## Tuning the density of SiO2 (C222_1) by strain along [100] under uniaxial stress

The strain along [100] under uniaxial stress is sought at which the density of SiO2 (C222_1) comes to 2.04 g/cm³, to within 0.01 g/cm³. Runs use MACE-MPA-0 with MACE 0.3.16. Calculations are available only at -2.4, -1.2, 0, +1.2 and +2.4 %.

Starting at 0 %, the run gives 2.11 g/cm³. The current result is too high, and stretching a crystal usually lowers its density. The search therefore moves to +2.4 %. This gives 2.04 g/cm³. This value is close enough to 2.04 g/cm³, so no further runs are needed. Total: two runs.